Finding the pressure for a set density in In2SeS (P6_3mc)

Here, PBE+D3(BJ) calculations in GPAW 26.7.0 locate the pressure that gives In2SeS (P6_3mc) a density of 5.1 g/cm³ to within 0.1 g/cm³. Runs are possible at 0, 1, 2 and 4 GPa only.

At 2 GPa, the first calculation gives 5.4 g/cm³. The value so far is too high. Since pressure raises the density, the search moves to 0 GPa, which gives 5.1 g/cm³. This meets the target of 5.1 g/cm³ within the tolerance, so no further run follows.